The question was at which uniaxial strain along z SiO2 (P3_221) would have a volume per atom of 13.18 Å³, to within 0.02 Å³. Calculations with PBE in the unnamed code were used to answer it. The only settings at which runs could be carried out were -3, -2.25, -1.5, -0.75 and 0 %.

The search began at 0 %, with a result of 13.37 Å³. At this point the value was too high. From physics, stretching a crystal usually gives it more volume. Following this, -1.5 % was run next and gave 13.17 Å³. This was within the tolerance of the target, so the search ended.